Objective: one of 9 crystals of four elements with a minimum direct gap of 2.42 eV, to within 0.07 eV. Method: r2SCAN in GPAW 26.7.0, one candidate per run.

Prior values of mean atomic mass for every candidate are given in the table below.

\begin{tabular}{lrr}
\hline
candidate & structure & mean atomic mass (u) \\
\hline
Cd4TeSeS2 & Amm2 & 90.0 \\
Sc2AlInN4 & P4mm & 36.0 \\
ZnIn4CdO8 & F-43m & 54.6 \\
Sc2AsPO8 & I-4m2 & 27.0 \\
Al3InAs2P2 & Pmm2 & 50.9 \\
Mg3Zn2CdO6 & P3m1 & 34.3 \\
Li2CdSnS4 & I-42m & 46.7 \\
Mg3CdSeS3 & Amm2 & 45.1 \\
ZrSi3Ge2N8 & C2 & 30.9 \\
\hline
\end{tabular}

Previous results for crystals of four elements establish a tendency for the minimum direct gap to be smaller where the mean atomic mass is higher. The search makes use of this.

Starting with Sc2AlInN4, the minimum direct gap is 0.84 eV. The result is too low. Next is a crystal with a lower mean atomic mass: Sc2AsPO8, with 27.0 u. It gives 5.01 eV. A straight line through the last two results places the target at a mean atomic mass of about 32.6 u. The closest remaining candidate is Mg3Zn2CdO6 (34.3 u), which gives 1.41 eV. A linear estimate in mean atomic mass gives about 32.3 u. The best match left is ZrSi3Ge2N8 (30.9 u), with 2.43 eV. As this result lies within tolerance of the target value, this crystal is the one sought.